**Minimum direct gap across crystals of space group P4mm that contain oxygen: finding a match to the target**

Out of 11 crystals of space group P4mm that contain oxygen, which one has a minimum direct gap of 1.632 eV within 0.040 eV? Candidates are calculated one at a time with PBE in GPAW 26.7.0 to answer this. These calculations start from structures that had already been relaxed with rev-vdW-DF2.

For all candidates the mean atomic mass is known in advance, as shown in the following table.

```
candidate  mean atomic mass (u)
PbZrO3                     69.3
LiPO2                      17.5
ZnSn3O4                    60.7
SnPbO3                     74.8
PbTiO3                     60.6
LiSbO2                     40.2
LiAsO2                     28.5
CdPbO2                     87.9
HfPbO3                     86.7
LiBiO2                     62.0
SnPbO2                     89.5
```

For crystals of space group P4mm that contain oxygen, earlier results show that the minimum direct gap is mostly larger where the mean atomic mass is higher, so the search follows that trend.

The first candidate is LiPO2, and its minimum direct gap comes out at 1.534 eV.

Being too low, this calls for a candidate with a mean atomic mass that is higher. LiAsO2, at 28.5 u, gives 1.665 eV.

This crystal fits the requirement, so no further candidates need to be checked.